**Searching crystals of four elements for a given minimum direct gap**

Which of 11 crystals of four elements has a minimum direct gap of 1.94 eV, within 0.10 eV? The minimum direct gap is calculated for one candidate at a time with vdW-DF-cx in SIESTA. The crystal structures had been relaxed beforehand with a different method, rev-vdW-DF2.

The following table gives the known mean atomic mass of each candidate.

```
candidate   structure  mean atomic mass (u)
W2Mo2Te7Se       P3m1                127.65
SnBiSbSe4         R3m                109.33
GeBiSbTe4         R3m                130.54
GeBi2Sb2I2       R-3m                141.13
Al3InB2N6        P3m1                 25.12
WMo3Te6Se2         Cm                116.27
VPb3PO8           R3m                 63.96
GeSnSeS            Pm                 75.59
Pb3AsPO8          R3m                 65.81
PtSnSe2S2          Cm                 89.31
MgGe2Sn3O6       P4mm                 51.81
```

Among crystals of four elements, a higher mean atomic mass has in earlier results mostly gone together with a smaller minimum direct gap. The search draws on this tendency.

For W2Mo2Te7Se, the first candidate, the calculation yields 0.70 eV. The result falls short of the target. We therefore turn to PtSnSe2S2, whose mean atomic mass of 89.31 u is lower. Its value is 1.02 eV. This is too low, so a crystal with a lower mean atomic mass comes next. It is MgGe2Sn3O6, with a mean atomic mass of 51.81 u, and it gives 1.90 eV. With this result the target is met within the tolerance. This crystal is the answer, and the search took three runs.